Finding the right strain along [010] under uniaxial stress for a chosen uniaxial stress in CsB2C6 (Amm2)

The goal is a uniaxial stress of 4.62 GPa for CsB2C6 (Amm2), give or take 0.40 GPa. The question is what strain along [010] under uniaxial stress gets there. We use PBE calculations in GPAW to find out. Runs were possible at a fixed set of settings only. These were -1.6, -0.8, +0.8 and +1.6 %.

We start at -0.8 %. The result is -1.79 GPa.

The search tries +1.6 % next and gets 4.56 GPa. The reason for this choice is simple. The value was too low, and more stretching needs more tensile stress. The target is reached, and the search ends after two runs.